This section describes a search among 12 films with (11-20) faces that contain sulfur for an ionisation energy of 6.1 eV (tolerance 0.1 eV). Candidates were calculated sequentially with PBEsol in GPAW 26.7.0. For reference, the values of mean nearest-neighbour distance obtained in earlier calculations are summarised below for all candidates.

```
candidate,crystal structure,film,mean nearest-neighbour distance (Å)
BaNa2S2(11-20),P-3m1,9.1 Å,2.795
Hg2TeS(11-20),R3m,6.6 Å,2.575
LiGaS2(11-20),P3m1,7.6 Å,2.252
Zn4Te2SeS(11-20),P3m1,4.1 Å,2.389
Cd2TeS(11-20),R3m,8.7 Å,2.550
SnPbSeS(11-20),R3m,12.6 Å,2.696
CdZnS2(11-20),P3m1,7.9 Å,2.326
MgCdSeS(11-20),R3m,6.2 Å,2.448
Pb2TeS(11-20),P3m1,4.3 Å,2.783
InCuTeS(11-20),R3m,4.2 Å,2.379
CdPbSeS(11-20),R3m,4.1 Å,2.565
CsLiS(11-20),P6_3/mmc,4.3 Å,2.592
```

Earlier results for films with (11-20) faces that contain sulfur show that those with a larger mean nearest-neighbour distance mostly have a lower ionisation energy, and this trend was used to guide the choice of candidates.

The calculation for CsLiS(11-20), the first candidate, gives 3.4 eV. Since the result is too low, a candidate with a smaller mean nearest-neighbour distance was selected, namely LiGaS2(11-20) (2.252 Å), which gives 6.1 eV. This crystal is therefore the one sought, and the search ends here.